**Finding the pressure at which GeSn2C (Pm) reaches a target mean nearest-neighbour distance**

We look for the pressure that brings the mean nearest-neighbour distance of GeSn2C (Pm) to 2.189 Å (tolerance 0.003 Å), using PBEsol in GPAW. Runs are possible only at 0, 3, 6 and 12 GPa.

A run at 0 GPa opens the search with 2.216 Å. With the value too high, the search turns to 6 GPa, because pressure usually brings the atoms closer together. The run gives 2.184 Å.

The runs at 0 GPa and 6 GPa enclose the target. Between them lies 3 GPa, which gives 2.198 Å. No setting reaches 2.189 Å within the tolerance. 3 GPa and 6 GPa are neighbours, and their results bracket the target, but neither lies within the tolerance. The closest is 6 GPa, with 2.184 Å. A straight line between the two results reaches 2.189 Å at about 4.9 GPa.